**Which biaxial strain in the (001) plane gives the wanted minimum optical phonon frequency for TaNb3N4 (Pmm2)**

The task is to find the biaxial strain in the (001) plane at which the minimum optical phonon frequency of TaNb3N4 (Pmm2) reaches 145 cm⁻¹, within 1 cm⁻¹. Calculations with PET-OMat-S in UPET answer it. The search is limited to 0, +1.5, +3 and +4.5 %. Runs cannot be made at any other setting.

The search starts at 0 %. The result is 171 cm⁻¹. No setting lies past the one used first. That first value was too high. The search can therefore move in one direction only. It moves to +1.5 %, which gives 164 cm⁻¹. The last two runs define a straight line. It meets the target near +5.6 %. The run is made at +4.5 %, the nearest setting, and gives 145 cm⁻¹. This is within the tolerance. The search ends.